The question here is which pressure gives TaSbCl (P3m1) a density of 8.727 g/cm³, within 0.050 g/cm³, and we settled it with PBE+D3(BJ) calculations in VASP 6.6.1. Calculations are available only at 0, 2, 4, 6 and 8 GPa, so the answer is limited to these settings.

Starting at 8 GPa, we obtain 9.717 g/cm³. It is known that pressure raises the density. As the value so far is too high, the search turned to 4 GPa, where the result was 9.306 g/cm³. The last two runs, joined by a straight line, suggest roughly -1.6 GPa, and the nearest setting we could use, 0 GPa, yields 8.726 g/cm³. The target, 8.727 g/cm³, is thus reached within the tolerance after three runs, and the search ends.